# Finding a crystal with a wanted maximum lasting d-shell moment among crystals of space group P6_3/mmc

Which of 11 crystals of space group P6_3/mmc has a maximum lasting d-shell moment of 0.939 μB, within 0.050 μB? We compute the maximum lasting d-shell moment one candidate at a time with PBEsol+DMFT in w2dynamics 1.1.5 on the bands of Quantum ESPRESSO 7.5. All crystal structures had been relaxed with r2SCAN before these calculations. DMFT describes the paramagnet at 600 K. Earlier calculations give the maximum instantaneous d-shell moment of each candidate:

```
candidate  max. instantaneous moment of a d shell (μB)
Ta2Al3Ni                                         0.990
Rh                                               1.329
RuPbO3                                           2.021
BaNiS3                                           1.103
Ni3Sn                                            0.985
NiCu3                                            0.967
AlCuO2                                           0.365
TiAg3                                            1.890
Ti2In                                            1.698
MnCoGe                                           3.382
MgCrN2                                           1.833
```

Following earlier results for crystals of space group P6_3/mmc, in which a larger maximum instantaneous d-shell moment mostly came with a larger maximum lasting d-shell moment, the choice is made accordingly.

The search begins with NiCu3, at 0.154 μB. Below the target, hence Ti2In next, whose maximum instantaneous d-shell moment of 1.698 μB is larger. Result: 0.472 μB. Since the value is too low, we pick RuPbO3 with its larger maximum instantaneous d-shell moment (2.021 μB) and obtain 1.303 μB. The last two results, joined by a straight line, suggest a maximum instantaneous d-shell moment of roughly 1.880 μB. The remaining candidate nearest to it, TiAg3 at 1.890 μB, yields 0.968 μB. The target, 0.939 μB, is met within tolerance, so the search ends with this crystal after four runs.